The question addressed here is which of 8 crystals of space group R-3m has a mean nearest-neighbour distance of 2.79 Å, within 0.01 Å. The mean nearest-neighbour distance is calculated with LDA in CP2K 2026.2, one candidate at a time.

Prior to the search, the mean atomic mass of each candidate is known. These values are given below.

```
candidate  mean atomic mass (u)
Ga2SbP                       73
InHg                        158
Ca2P                         37
SnCN2                        40
Sb2Se3                       96
CdPbI4                      138
Sc2Te2Se                     85
Cd4SnS5                      73
```

Earlier results for crystals of space group R-3m show that those with a higher mean atomic mass mostly have a larger mean nearest-neighbour distance. This guides the choice of candidates. The first crystal calculated is Cd4SnS5, with the result 2.70 Å. The result lies below the target. Moving to a higher mean atomic mass, the next candidate is Sc2Te2Se, at 85 u, and it gives 2.78 Å. This crystal is therefore the one sought, and the search ends.